In this search, the setting that changes is the biaxial strain in the (001) plane, and the goal is a volume per atom of 14.82 Å³ for Ba2ZrPbO6 (Fm-3m), within 0.03 Å³. All runs use PBEsol in SIESTA. Only the following settings can be computed: -3, -2, -1 and 0 %.

The first run, at 0 %, gives 15.25 Å³. With the current result too high, physics offers a clear hint: stretching a crystal usually gives it more volume. Following that hint, the search moves to -1 %, which gives 15.03 Å³. A straight line through the last two runs reaches the target at about -2.0 %. The nearest available setting is -2 %, which gives 14.82 Å³. The value now falls within the accepted range around the target, so the search is complete after three runs.